To see where the volume per atom of W3MoSeS7 (P3m1) comes to 17.49 Å³ within 0.01 Å³, I varied the strain along [1-100] under uniaxial stress and calculated each case with PBE+D3(BJ) in VASP. Any run I do has to be at one of -1.5, -1, -0.5 and 0 %, as no other settings are possible.

I began with 0 %, which gave 17.67 Å³. The last result was too high, and since stretching a crystal usually gives it more volume, −1 % was the sensible next setting. That run gave 17.55 Å³.

From a linear estimate based on the last two results, the target should lie near −1.50 %. I ran the closest available setting, −1.5 %, and got 17.49 Å³. This meets the target of 17.49 Å³ within the tolerance, and I ended the search after three runs.